## Searching crystals that contain cobalt for a given Young's modulus

Which of 15 crystals that contain cobalt has a Young's modulus of 183 GPa, within 7 GPa? The Young's modulus was calculated for one candidate at a time with LDA in GPAW 26.7.0.

The following table lists the volume per atom of each candidate, taken from earlier calculations.

```
candidate      structure  volume per atom (Å³)
HfCo           CsCl type                 14.60
Al4Co3Os           Im-3m                 11.66
CoBi           NiAs type                 17.44
Al2CoCu           P4/mmm                 11.71
AlCo3         Cu3Au type                 10.43
Al3Co         Cu3Au type                 12.96
Al2CoIr           P4/mmm                 12.09
Al2CoRu           P4/mmm                 12.02
NbCo2Rh           P4/mmm                 12.20
Al4CoOs3           Im-3m                 12.73
ScZrCo4Si4          Cmmm                 12.94
TiCoBi      half-Heusler                 17.00
Fe2CoGe            F-43m                 10.84
CoRuSi2           P4/mmm                 11.25
CoSi2           fluorite                 12.31
```

For crystals that contain cobalt, earlier results indicate that the Young's modulus is mostly lower where the volume per atom is larger. The choice of candidates follows this tendency.

Starting with HfCo, the result is 140 GPa.

To raise the result, a candidate with a smaller volume per atom is needed. Al3Co, at 12.96 Å³, gives 181 GPa.

This is the crystal that was looked for, and the search concludes after two runs.